Which of the crystals that contain indium reaches the wanted volume per atom

Target: a volume per atom of 21.4 Å³ ± 0.5 Å³, among 10 crystals that contain indium. Each volume per atom is calculated individually with PBEsol in GPAW 26.7.0. For all candidates, the mean atomic mass is known in advance:

| candidate | structure | mean atomic mass (u) |
|---|---|---|
| BaInAs | P3m1 | 109.02 |
| Al2In3As5 | Imm2 | 77.30 |
| GaInCuAgSe4 | I-4 | 83.98 |
| GaIn3Sb2As2 | Fmm2 | 100.94 |
| InBSb2 | R3m | 92.29 |
| Li4AlIn2As | C2/m | 44.91 |
| Al2GaInP4 | Cm | 45.30 |
| Sc3AlIn2N6 | Cm | 39.63 |
| Rb2InAgBr3Cl3 | Fmm2 | 73.97 |
| GaInS3 | C2/m | 56.14 |

Previous results for crystals that contain indium show mean atomic mass and volume per atom rising together in most cases, with a higher mean atomic mass usually paired with a larger volume per atom. This guides the selection.

For Li4AlIn2As, the first candidate, the calculated volume per atom is 17.5 Å³. The value falls short. Rb2InAgBr3Cl3, with a higher mean atomic mass of 73.97 u, is tried next and gives 29.6 Å³. Joining the last two results by a straight line gives a mean atomic mass of about 54.28 u. GaInS3, with 56.14 u, is nearest among those left and yields 21.6 Å³. The search therefore ends here, with this crystal as the one sought.